I search for the biaxial strain in the (111) plane that brings the density of ScGa3 (Cu3Au type) to 6.346 g/cm³ ± 0.009 g/cm³, calculating with PBEsol in VASP 6.6.1. I can run calculations only at the following settings: -2.25, -1.5, -0.75 and 0 %.

Run one, at -2.25 %: 6.526 g/cm³. So far the result is too high. Because stretching a crystal usually lowers its density, the next run used -0.75 %. It gives 6.404 g/cm³.

A linear estimate from the two latest runs gives about -0.04 %. The closest setting I can use is 0 %. It gives 6.346 g/cm³. It matches the target of 6.346 g/cm³ within the tolerance. Search complete.

The table below lists every run described above, in the order I made them.

| strain (%) | density (g/cm³) |
|---|---|
| -2.25 | 6.526 |
| -0.75 | 6.404 |
| 0 | 6.346 |